## Finding a target electron affinity among films with (100) faces that contain oxygen

The goal is to find, among 12 films with (100) faces that contain oxygen, one with an electron affinity of 2.8 eV ± 0.1 eV. Each candidate is calculated with revPBE in SIESTA 5.4.2. Structures come from an earlier relaxation with PBEsol. The band gap of each candidate is known from earlier calculations:

| candidate | crystal structure | film | band gap (eV) |
|---|---|---|---|
| HfO2(100) | P4_2/nmc | 5.3 Å | 2.749 |
| Mg2CdO3(100) | C2/m | 13.2 Å | 1.889 |
| ZrTiO4(100) | C2/m | 15.2 Å | 1.928 |
| TiWO4(100) | Imm2 | 4.0 Å | 0.442 |
| BaScIO2(100) | Cmcm | 12.1 Å | 1.841 |
| Ga2O3(100) | C2/m | 11.9 Å | 2.321 |
| InHO2(100) | Pmn2_1 | 9.9 Å | 1.798 |
| Zr2SeO3(100) | – | 10 Å, Se at the surface | 0.736 |
| ZrO2(100) | – | 10 Å, O at the surface | 3.599 |
| Sr2HfSnO6(100) | I4/m | 8.5 Å | 2.556 |
| Zr2SO3(100) | – | 10 Å, S at the surface | 1.421 |
| HfSiO4(100) | Pmn2_1 | 6.0 Å | 4.035 |

In earlier results for films with (100) faces that contain oxygen, the electron affinity is mostly smaller where the band gap is larger. The search relies on this within these crystals.

1. For TiWO4(100), the first candidate, the calculated electron affinity is 3.7 eV.
2. The result is above the target. We move to a larger band gap and try Zr2SO3(100) (1.421 eV), which gives 5.0 eV.
3. Contrary to the rule of thumb, Zr2SO3(100) moved the result away from the target. The band gap alone does not decide. Since the value is too high, we choose ZrO2(100), whose band gap is larger at 3.599 eV. The result is 3.4 eV.
4. Above the target, so the search turns to a larger band gap. HfSiO4(100), at 4.035 eV, yields 2.8 eV.

The search therefore ends here, with this crystal as the one sought.